This search aims to find which of 11 crystals of space group P6_3mc reaches a volume per atom of 11.48 Å³, to within 0.70 Å³. The calculations use PBE+D3(BJ) in GPAW 26.7.0, one crystal after another. The following table gives the known mean atomic mass for every candidate.

```
candidate,mean atomic mass (u)
Ta3SeI7,137.28
ZnS,48.72
SiC,20.05
AlGaBAs3,55.38
Li2SO,15.48
NbTeSe,99.83
NbSi2Bi,89.51
HgCdSe2,117.74
GaInBiF,103.13
GaInSeS,73.89
HgPbTeSe,153.59
```

Past results for crystals of space group P6_3mc suggest that a higher mean atomic mass mostly comes with a larger volume per atom. The search leans on that tendency when picking candidates.

To start with, GaInBiF is calculated and gives 27.86 Å³.

The value lies above the target. A lower mean atomic mass is needed, and Li2SO, with 15.48 u, gives 11.90 Å³.

With that, the target of 11.48 Å³ is met within the tolerance, and the search has found its crystal after two runs.